**Screening crystals that contain sulfur for a crystal with a given mean nearest-neighbour distance**

Among 12 crystals that contain sulfur, we look for one with a mean nearest-neighbour distance of 2.5902 Å, to within 0.0200 Å. Calculations use r2SCAN+rVV10 in VASP 6.6.1, one candidate per run. Here are the candidates with their known mean atomic masses:

| candidate | structure | mean atomic mass (u) |
|---|---|---|
| WTeS | P-6m2 | 114 |
| FeS2 | Pnnm | 40 |
| CdHgTeS | P3m1 | 118 |
| WSnS4 | P-6m2 | 72 |
| ReSeS | R3m | 99 |
| GeBi2Sb2S7 | P3m1 | 80 |
| WMoSe3S | P3m1 | 91 |
| BS | wurtzite | 21 |
| Ga2CS | R3m | 46 |
| W4Se7S | P3m1 | 110 |
| WMo3S8 | Imm2 | 61 |
| HfSnSe2S2 | P2/m | 87 |

We choose candidates with one rule in mind: in earlier results for crystals that contain sulfur, those with a higher mean atomic mass mostly had a larger mean nearest-neighbour distance.

The first candidate is WMoSe3S, with a mean nearest-neighbour distance of 2.4915 Å.

Because the result is too low, ReSeS is calculated next. Its mean atomic mass of 99 u is higher, and it yields 2.4322 Å.

With ReSeS, the value moved the wrong way despite the guide, which shows that the mean atomic mass does not decide everything. We carry on. Because the result is too low, CdHgTeS is calculated next. Its mean atomic mass of 118 u is higher, and it yields 2.6166 Å.

The linear estimate from the last two results points to a mean atomic mass near 115 u. The nearest remaining crystal is WTeS (114 u), which gives 2.5738 Å.

That matches the target within the tolerance. This crystal is the one we were looking for.